This search aimed to find the thickness of a film with (001) faces that brings the density of states near the Fermi level of CoNi2Si6 (Immm) to 0.222 states/eV per atom, within 0.020 states/eV per atom. All runs used PBEsol in VASP. Runs were only possible at 5.7, 11.3, 17 and 22.6 Å.

The search began at 5.7 Å. The result was 0.543 states/eV per atom. After the first run at the end of the range gave too high a value, the only settings left were on one side of it. We ran 11.3 Å next. The result was 0.213 states/eV per atom. It lay within the tolerance, and the search stopped there.